# Finding the pressure that gives Sr2H2BrCl (P4mm) a chosen lattice parameter c

For Sr2H2BrCl (P4mm), I searched for the pressure that gives a lattice parameter c of 6.31 Å within 0.04 Å, using calculations with PBEsol in Quantum ESPRESSO. Runs were possible only at 0, 4, 8, 12 and 16 GPa, so I had to choose from these values.

I started at 0 GPa and got 7.07 Å. The value so far was too high. Since pressure usually shortens the lattice parameters, I moved to 4 GPa, which gave 6.77 Å.

Using the last two runs for a linear estimate, I expected the target at roughly 10.1 GPa. At 12 GPa, the closest setting I had, the result was 6.42 Å. A linear estimate from the last two runs put the target at about 14.5 GPa. I could not use that value exactly, so I ran 16 GPa instead and obtained 6.29 Å. Because this result is within the tolerance of the target, I did not need any further runs.

I have collected every run in the following table, keeping the order in which they were done.

| pressure (GPa) | c (Å) |
|---|---|
| 0 | 7.07 |
| 4 | 6.77 |
| 12 | 6.42 |
| 16 | 6.29 |